Which of 10 crystals that contain arsenic has a maximum zone-centre phonon frequency without LO shift of 261.7 cm⁻¹, within 20.0 cm⁻¹? We calculated the maximum zone-centre phonon frequency without LO shift with LDA in SIESTA 5.4.2, one candidate at a time. Earlier calculations give the volume per atom of every candidate. These values are listed below.

\begin{tabular}{lr}
\hline
candidate & volume per atom (Å³) \\
\hline
BiAsTe2Se (R3m) & 28.50 \\
BSbAs2 (P-3m1) & 18.92 \\
In4As3P (P-43m) & 27.15 \\
Mg3AsH3 (Pm-3m) & 16.52 \\
Al2CuAsSe2 (I-4m2) & 21.51 \\
In4AsN3 (P-43m) & 18.05 \\
TiAs (NiAs type) & 16.92 \\
K2ZnHgAs2 (P-6m2) & 26.40 \\
OsAs2 (Pnnm) & 16.87 \\
Al3InAs4 (P-43m) & 23.84 \\
\hline
\end{tabular}

The choice of candidates followed a trend from earlier results for crystals that contain arsenic. In these, the maximum zone-centre phonon frequency without LO shift mostly falls as the volume per atom rises.

The first candidate is In4AsN3. Its maximum zone-centre phonon frequency without LO shift is 477.3 cm⁻¹. To lower the result, we chose Al3InAs4, whose volume per atom is larger (23.84 Å³). This gives 368.2 cm⁻¹. The value is too high. The next candidate, K2ZnHgAs2, has a larger volume per atom of 26.40 Å³ and gives 220.0 cm⁻¹. The search ends here with no result. The volume per atom sought lies between 23.84 Å³ and 26.40 Å³, as follows from the computed values and the search rule. None of the uncomputed candidates falls in this window. The closest result remains that of K2ZnHgAs2, at 220.0 cm⁻¹, against a target of 261.7 cm⁻¹.